Using PBEsol in VASP, I searched for the pressure at which the calculated volume per atom of KLiSe (P4/nmm) equals 22.68 Å³ to within 0.10 Å³. Calculations can be carried out only at the following settings: 0, 1.5, 3 and 4.5 GPa.

I started the search at 0 GPa, which gave 23.80 Å³. Given that pressure lowers the volume per atom, and that the value so far was too high, the appropriate next setting was 3 GPa. At this setting I found 21.70 Å³. From a linear estimate through the last two points, the target should lie at roughly 1.6 GPa. I chose 1.5 GPa as the nearest available setting, which gave 22.62 Å³. This lies within the tolerance around the target of 22.68 Å³, so I ended the search after three runs.